# Screening crystals that contain aluminium for a target minimum direct gap

The aim of this numerical experiment is to find, among 13 crystals that contain aluminium, one whose minimum direct gap is 2.83 eV within 0.10 eV. The minimum direct gap is calculated with PBEsol0 in PySCF, one candidate at a time. As a preliminary step, the crystal structures had been relaxed with r2SCAN, and these structures were then used unchanged. The table below gives the known mean atomic mass of all candidates.

```
candidate           mean atomic mass (u)
Al3InP3N (Pmm2)                       38
AlN (wurtzite)                        20
Al3InAsP3 (Pmm2)                      45
Al4SbAs3 (P-43m)                      57
AlIn2SbP2 (I-4m2)                     73
Al3Sb2As (P3m1)                       67
Al2InAs3 (P3m1)                       66
AlIn3Sb2As2 (C2)                      96
AlIn2SbAs2 (I-4m2)                    88
AlIn2SbP2 (Imm2)                      73
AlIn2SbAs2 (Imm2)                     88
Al3AsP2 (P3m1)                        36
AlIn3As2P2 (C2)                       73
```

In earlier results for crystals that contain aluminium, those with a higher mean atomic mass have mostly shown a smaller minimum direct gap, and the selection of candidates relies on this.

The search starts with Al3AsP2, whose minimum direct gap is calculated to be 3.93 eV.

The result is above the target, so we continue with Al4SbAs3, a candidate with a higher mean atomic mass (57 u), and obtain 2.02 eV.

By a straight line through the last two results, the target lies near a mean atomic mass of 48 u. Al3InAsP3 comes closest among the rest (45 u) and gives 2.88 eV.

This lies within the tolerance around the target of 2.83 eV, so this crystal is the one sought, found after three runs.